On the choice of strain along [100] under uniaxial stress that gives GaInO3 (Cmc2_1) a desired uniaxial stress

For GaInO3 (Cmc2_1), the aim is to find the strain along [100] under uniaxial stress at which the uniaxial stress comes to 1.9 GPa within 0.2 GPa. Calculations with rVV10, carried out in the unnamed plane-wave code, settle the matter. The calculations, however, can be carried out only at the settings -1.5, -0.75, +0.75 and +1.5 %, and the answer must therefore be sought among these values.

The search opens with a run at +0.75 %, which gives 1.2 GPa.

It is known that more stretching needs more tensile stress. With the current value too low, this fixes the side on which the search must continue, and the run with +1.5 % returned 2.4 GPa.

Although the results for +0.75 % and +1.5 %, which are neighbours among the available settings, bracket 1.9 GPa, neither falls within the tolerance, and the search closes without success. The closer result belongs to +1.5 %, at 2.4 GPa, and a linear interpolation places the target at roughly +1.19 %.